The task is to find the biaxial strain in the (001) plane at which Ni3Pt3SiGe2 (Pm) has a mean nearest-neighbour distance of 2.3560 Å, to within 0.0020 Å. The mean nearest-neighbour distance is calculated with PBEsol in VASP 6.6.1. Keep in mind that the crystal can be computed at -4.5, -3, -1.5 and 0 % only.

The search begins with a run at -3 %, which gives 2.3426 Å. It is known that stretching a crystal usually moves its atoms apart. Since the value so far is too low, this points the search toward -1.5 %, and that setting gives 2.3554 Å. At -1.5 %, the value is 2.3554 Å, which meets the target of 2.3560 Å. The search took two runs.